Among 11 crystals of space group I-4m2, a crystal with a minimum direct gap of 2.11 eV is sought, with a tolerance of 0.06 eV. Each candidate is calculated in turn, using LDA in SIESTA. Earlier calculations give the formation energy of every candidate. These values are collected in the table below.

| candidate | formation energy (eV/atom) |
|---|---|
| Zn5Te3Se2 | −0.3366 |
| Al2CuAsS2 | −0.7948 |
| Zn5SeS4 | −0.8141 |
| Ga3As2P | −0.3457 |
| Al2CuAsTe2 | −0.3061 |
| Si2Ge3Sn | 0.0555 |
| Al2GaAs3 | −0.4392 |
| ScSnSe2I | −0.9857 |
| Al2CuAsSe2 | −0.5345 |
| Mg5TeSe4 | −1.1662 |
| Be5SeS4 | −1.0921 |

Earlier results for crystals of space group I-4m2 point to a relation between formation energy and minimum direct gap. A higher formation energy mostly comes with a smaller minimum direct gap. The search is guided by this relation.

The first calculation is for Zn5SeS4. It yields a minimum direct gap of 2.04 eV. Since the result is too low, ScSnSe2I is chosen next for its lower formation energy of −0.9857 eV/atom. It yields 0.52 eV. The result for ScSnSe2I moved away from the target, against the rule of thumb. The formation energy is therefore not all that counts. Being below the target, this calls for a candidate with a lower formation energy. Mg5TeSe4, at −1.1662 eV/atom, gives 2.11 eV. This value is within the tolerance. The search thus ends after three runs with this crystal.